We want the biaxial strain in the (001) plane at which SrZrO3 (Cmcm) has a band gap of 3.46 eV. A deviation of up to 0.01 eV is acceptable. The calculations use PBEsol in SIESTA. Runs are possible only at the settings -2.25, -1.5, -0.75 and 0 %.

Step 1: run at -0.75 %. The value is 3.42 eV.

The result is below the target. To learn which way the value moves, we run at 0 %. This gives 3.46 eV.

The result agrees with the target 3.46 eV within the tolerance. We stop after two runs.